This search looked for a crystal among 11 crystals that contain tin with an effective electron mass of 0.675 mₑ, within 0.010 mₑ. The effective electron mass was computed one candidate at a time, with LAK in VASP. All crystals had first been relaxed with r2SCAN+D3(BJ), and these structures were then used for the calculations.

The following table gives the band gap of the candidates, which had been calculated earlier.

| candidate | structure | band gap (eV) |
|---|---|---|
| ZrSn3Se8 | P-3m1 | 0.68 |
| MgSn5O6 | P4mm | 0.62 |
| MgSnO2 | Imma | 1.88 |
| ZnSn3O4 | Pmm2 | 0.57 |
| ZrHfSnSe6 | P3m1 | 0.89 |
| ZrHfSnS6 | P3m1 | 1.47 |
| MgCd2SnO4 | Amm2 | 0.89 |
| SnSeS | P6_3mc | 1.33 |
| Pt2Sn2SeS7 | Cm | 1.40 |
| Sn3Se4S2 | P3m1 | 1.21 |
| Sn2Se3S | P2_1/m | 1.27 |

Since earlier results for crystals that contain tin mostly paired a larger band gap with a larger effective electron mass, this was used to decide which candidate to try. First, ZrHfSnSe6 was calculated, giving an effective electron mass of 0.495 mₑ. Because the result was too low, the search turned to a larger band gap. MgSnO2, with a band gap of 1.88 eV, gave 0.815 mₑ. A linear estimate from the last two results placed the target at a band gap of about 1.45 eV. The nearest candidate left was ZrHfSnS6 (1.47 eV), which gave 0.664 mₑ. After three runs, the search ended without a match. Based on the results so far and the rule that guided the search, the wanted crystal should have had a band gap between 1.47 eV and 1.88 eV, but none of the untried candidates fell in that range. The closest result was that of ZrHfSnS6, at 0.664 mₑ.